## Screening films with (0001) faces that contain oxygen for a chosen surface energy

Which of 11 films with (0001) faces that contain oxygen has a surface energy of 2.19 J/m², within 0.04 J/m²? The surface energy is computed one candidate at a time with SevenNet-0 in SevenNet.

Earlier calculations give the mean nearest-neighbour distance of each candidate:

| candidate | crystal structure | film | mean nearest-neighbour distance (Å) |
|---|---|---|---|
| LiTaO3(0001) | R-3 | 14.5 Å | 1.9639 |
| La2O3(0001) | P-3m1 | 12.4 Å | 2.4316 |
| SiO2(0001) | P3_121 | 7.3 Å | 1.5929 |
| Y2O3(0001) | R-3c | 5.1 Å | 2.1169 |
| Ga3NO3(0001) | P6_3/m | 4.7 Å | 1.8139 |
| Ni2O3(0001) | R-3c | 4.4 Å | 1.8585 |
| K2O(0001) | P-3 | 4.5 Å | 2.6498 |
| Ga2O3(0001) | R-3c | 6.7 Å | 1.8830 |
| Gd2O3(0001) | P-3m1 | 11.7 Å | 2.3255 |
| TiCoO3(0001) | R-3 | 9.3 Å | 1.9107 |
| AlGaO3(0001) | R-3 | 17.7 Å | 1.8841 |

Earlier results for films with (0001) faces that contain oxygen show that a larger mean nearest-neighbour distance mostly goes with a lower surface energy, which guides the choice here.

Starting with AlGaO3(0001): 0.90 J/m². Fell short. Next, Ga3NO3(0001), whose mean nearest-neighbour distance is smaller at 1.8139 Å, gives 1.08 J/m². Too low. A smaller mean nearest-neighbour distance should help, so the next candidate is SiO2(0001), with a mean nearest-neighbour distance of 1.5929 Å. It gives 2.21 J/m². This hits the target: SiO2(0001) at 2.21 J/m², after three runs in total.